We look for the pressure that gives Sr2TiSnO6 (Fm-3m) a lattice parameter a of 7.959 Å, within 0.005 Å, using PBE calculations in VASP 6.6.1. The available runs cover 0, 1.5, 3, 4.5 and 6 GPa and nothing in between.

The first run, at 0 GPa, gives 8.054 Å. So far the result is too high, and pressure usually shortens the lattice parameters. That points the search toward 3 GPa, where the value becomes 8.004 Å.

Treating the change between the last two runs as linear, we expect the target near 5.7 GPa. The run at 6 GPa, the nearest available, gives 7.959 Å. The value meets the target of 7.959 Å within the tolerance. The search is complete after three runs.